We look for a formation energy of 0.57 eV/atom, within 0.03 eV/atom, among 8 crystals of space group Pmm2 that contain nitrogen. Each candidate is calculated in turn with rev-vdW-DF2 in VASP.

The volume per atom of each candidate is known from earlier calculations:

| candidate | volume per atom (Å³) |
|---|---|
| InB3As2N2 | 14.6 |
| GaB7As4N4 | 13.6 |
| GaB7Sb4N4 | 16.8 |
| InBPN | 18.0 |
| Sc2GaBN4 | 14.0 |
| GaB7P4N4 | 12.7 |
| WMoN2 | 10.2 |
| Y2GaBN4 | 13.1 |

For crystals of space group Pmm2 that contain nitrogen, earlier results suggest that volume per atom and formation energy rise together: a larger volume per atom usually means a higher formation energy. This is how the candidates are chosen. First calculated: GaB7P4N4, giving -0.36 eV/atom. Since the value lies below the target, we take InBPN, whose volume per atom is larger at 18.0 Å³. Its result is 0.57 eV/atom. That matches the target 0.57 eV/atom within the tolerance, and the search ends after two runs.